**Screening crystals of three elements for a target value of effective hole mass**

The task is to find one of 8 crystals of three elements whose effective hole mass is 0.520 mₑ, within 0.050 mₑ. The effective hole mass is obtained from calculations with PBE in Quantum ESPRESSO, made for a single candidate at a time. All structures had first been relaxed with PBEsol, and the present calculations were carried out on these relaxed structures.

The minimum direct gap of each candidate is already known from earlier calculations and is listed in the following table.

| candidate | minimum direct gap (eV) |
|---|---|
| Y5InN6 (C2/m) | 1.1 |
| YNbO4 (Cmmm) | 2.5 |
| MgSiN2 (I-42d) | 3.7 |
| Ga2InP3 (I-4m2) | 1.2 |
| NaAg3I4 (P-43m) | 1.8 |
| GaAl3N4 (P-43m) | 3.4 |
| AlBP2 (P-4m2) | 0.5 |
| InAlSb2 (P-4m2) | 0.5 |

In earlier results for crystals of three elements, the minimum direct gap and the effective hole mass have mostly risen together, so that a larger minimum direct gap points to a larger effective hole mass. This serves as a guide for the search.

The search starts with InAlSb2, and the result is 0.085 mₑ. As the last result is too low, we move to Y5InN6, whose minimum direct gap is larger at 1.1 eV, and obtain 0.516 mₑ. That agrees with 0.520 mₑ within the tolerance, so this crystal is the one we were looking for.